# Finding the share of Mg replaced by Zn that gives MgO (rock salt) a target volume per atom

The task is to find the share of Mg replaced by Zn that puts the volume per atom of MgO (rock salt) at 9.50 Å³, with a tolerance of 0.02 Å³. We calculate with SCAN, using GPAW 26.7.0. The available settings are 0, 25, 50, 75 and 100 %. There are no runs at any other setting.

Starting point: 100 %, which gives 9.67 Å³. We started at one end of the settings and landed too high. So the search continues on the only side left, with 50 %, giving 9.49 Å³. That is close enough to 9.50 Å³, within the tolerance, so the search ends after two runs. Exactly 9.50 Å³ lies at about 52.8 %, interpolated between runs.